**Selection of crystals of space group Pm-3m that contain nitrogen by longitudinal speed of sound**

Which of 11 crystals of space group Pm-3m that contain nitrogen has a longitudinal speed of sound of 10.007 km/s, within 0.100 km/s? The longitudinal speed of sound is calculated for one candidate at a time with PBEsol in VASP 6.6.1. Earlier calculations give the mean nearest-neighbour distance of each candidate. They are listed below.

```json
[
  {"candidate": "Ti4BN3", "mean nearest-neighbour distance (Å)": 2.130},
  {"candidate": "ScTi3N4", "mean nearest-neighbour distance (Å)": 2.134},
  {"candidate": "Zr4PN3", "mean nearest-neighbour distance (Å)": 2.378},
  {"candidate": "HfCr3N4", "mean nearest-neighbour distance (Å)": 2.121},
  {"candidate": "ScZr3N4", "mean nearest-neighbour distance (Å)": 2.266},
  {"candidate": "Ti3VN4", "mean nearest-neighbour distance (Å)": 2.088},
  {"candidate": "Sc4SeN3", "mean nearest-neighbour distance (Å)": 2.375},
  {"candidate": "Ca3PN", "mean nearest-neighbour distance (Å)": 2.528},
  {"candidate": "GaIn3N4", "mean nearest-neighbour distance (Å)": 2.285},
  {"candidate": "ScHf3N4", "mean nearest-neighbour distance (Å)": 2.240},
  {"candidate": "Ca3BiN", "mean nearest-neighbour distance (Å)": 2.626}
]
```

Earlier data on crystals of space group Pm-3m that contain nitrogen link the mean nearest-neighbour distance to the longitudinal speed of sound. A larger mean nearest-neighbour distance there mostly means a lower longitudinal speed of sound. This directs the search. The search starts with Zr4PN3. The result is 7.601 km/s. The result is below the target. The next candidate should have a smaller mean nearest-neighbour distance. HfCr3N4, at 2.121 Å, gives 7.562 km/s. The result for HfCr3N4 moved away from the target, against the rule of thumb. The mean nearest-neighbour distance is not all that counts. Since the value is too low, the next candidate should have a smaller mean nearest-neighbour distance. Ti3VN4, with 2.088 Å, gives 10.060 km/s. The search ends with this crystal, after three runs. Its result is within the tolerance.